For SiO2 (P6_322), I need the biaxial strain in the (11-20) plane that brings the mean nearest-neighbour distance to 1.6263 Å, within 0.0005 Å. The runs use PBE in the unnamed code. I have no settings other than -0.75, 0, +0.75 and +1.5 % to work with.

Starting point 0 %. Result: 1.6198 Å.

The value so far is too low. Since stretching a crystal usually moves its atoms apart, I moved to +1.5 %, which gave 1.6264 Å.

This is close enough to 1.6263 Å. The search ends after two runs.

If interpolated between runs, 1.6263 Å falls at about +1.477 %.